Calculations with EAM in LAMMPS are used to determine the thickness of a film with (111) faces at which Al2Pd (antifluorite) has a mean nearest-neighbour distance of 2.551 Å, to within 0.002 Å. No settings other than 6.9, 10.3, 13.7 and 17.2 Å were considered in the runs.

A first calculation at 13.7 Å gives a value of 2.574 Å. This is too high, and a single run does not show which way to go, so a second run is made at 10.3 Å. It gives 2.572 Å.

The direction was correct, though the step was not large enough. At 6.9 Å, further on, the value is 2.550 Å. The run at 6.9 Å gives 2.550 Å, which meets the target of 2.551 Å. In total, three runs were needed.

The runs discussed so far are gathered below, arranged in the sequence in which they were performed.

```json
[
  {"thickness (Å)": 13.7, "mean nearest-neighbour distance (Å)": 2.574},
  {"thickness (Å)": 10.3, "mean nearest-neighbour distance (Å)": 2.572},
  {"thickness (Å)": 6.9, "mean nearest-neighbour distance (Å)": 2.550}
]
```